Which of 11 crystals of three elements has a band gap of 0.9 eV, to within 0.2 eV? To answer this, candidates are calculated one after another with HSE06, using VASP. Before the present calculations, PBE had been used to relax the crystal structures. The mean atomic mass of each candidate is already known and is listed in the following table.

| candidate | structure | mean atomic mass (u) |
|---|---|---|
| ZrTiO4 | Cmmm | 33.8 |
| B2PN | P-4m2 | 16.7 |
| KSbO3 | R-3 | 41.8 |
| CsTlBr3 | Fm-3m | 115.4 |
| Mg4CdO5 | R-3m | 29.0 |
| VAlO4 | P6_3mc | 23.7 |
| AlInAs2 | F-43m | 72.9 |
| GeSn5N8 | Pm | 55.6 |
| ScGaN2 | Pmmn | 35.7 |
| Li6CdCl8 | Fm-3m | 29.2 |
| HgPbTe2 | P3m1 | 165.7 |

The choice among the candidates draws on earlier results for crystals of three elements, in which those with a higher mean atomic mass mostly have a smaller band gap.

The first candidate is AlInAs2, whose band gap comes out as 1.2 eV. The result lies above the target. Accordingly, CsTlBr3 was selected, whose mean atomic mass of 115.4 u is higher. Its calculation yielded 1.0 eV. This identifies the crystal sought, and no further candidates need to be examined.